**A wanted maximum zone-centre phonon frequency without LO shift among crystals of space group C2/m**

Target: a maximum zone-centre phonon frequency without LO shift of 241.8 cm⁻¹, tolerance 6.0 cm⁻¹, among 14 crystals of space group C2/m. The calculations use PBE+D3(BJ) in GPAW and treat one candidate at a time. Earlier calculations give the volume per atom of each candidate:

| candidate | volume per atom (Å³) |
|---|---|
| NbBiI8 | 38.752 |
| AlCuI4 | 30.547 |
| InS | 22.869 |
| As2Te3 | 27.210 |
| As2S3 | 20.385 |
| MgCdCl4 | 23.456 |
| GeSeS | 20.800 |
| PtSnS4 | 20.076 |
| CaCdCl4 | 26.009 |
| InSe | 25.733 |
| SnSeS | 24.086 |
| SbBr3 | 33.865 |
| CaCdI4 | 37.499 |
| CaCdBr4 | 30.469 |

In crystals of space group C2/m, a larger volume per atom usually comes with a lower maximum zone-centre phonon frequency without LO shift, according to earlier results. The search relies on this. The first candidate is MgCdCl4, with a maximum zone-centre phonon frequency without LO shift of 297.1 cm⁻¹. The value is too high. Next comes AlCuI4, with a larger volume per atom of 30.547 Å³, and it gives 284.5 cm⁻¹. That is too high, so the next candidate has a larger volume per atom: SbBr3, at 33.865 Å³. It gives 193.8 cm⁻¹. No candidate is left to try in the range that matters. The rule guiding the search, together with the results so far, puts the volume per atom of the wanted crystal between 30.547 Å³ and 33.865 Å³. The closest value so far is 284.5 cm⁻¹, for AlCuI4. The search ends here.